So here's the problem: of 11 crystals that contain bismuth, which one has a mean nearest-neighbour distance of 1.96 Å, to within 0.03 Å? We'll compute the mean nearest-neighbour distance one candidate at a time, with LDA in VASP 6.6.1. For each candidate the mean atomic mass is already available, as listed below.

| candidate | structure | mean atomic mass (u) |
|---|---|---|
| Bi4TeSO4 | Cmmm | 106.0 |
| Hf3Ru3BiAs2 | P3 | 133.1 |
| CdBi2 | I4/mmm | 176.8 |
| BiSbTe3 | P2/m | 142.7 |
| ZrBi | P6_3/mmc | 150.1 |
| ScAl2BiO6 | P4/mmm | 40.4 |
| KZr2BiO6 | Fm-3m | 52.7 |
| BiSb3Se6 | R3m | 104.8 |
| GeBi2Te2Se2 | Imm2 | 129.1 |
| Bi2Sb2Te2Se3S | Pm | 118.6 |
| ScPb2BiO6 | P4/mmm | 76.4 |

Among crystals that contain bismuth, a higher mean atomic mass has mostly gone with a larger mean nearest-neighbour distance in earlier results, so we can use the mean atomic mass as a guide.

First we calculate Bi4TeSO4. The result is 2.50 Å. The value is above the target, so we move to ScAl2BiO6, with its lower mean atomic mass of 40.4 u. It gives 1.96 Å. That meets the target of 1.96 Å within the tolerance, so this crystal is the answer. The search took two runs.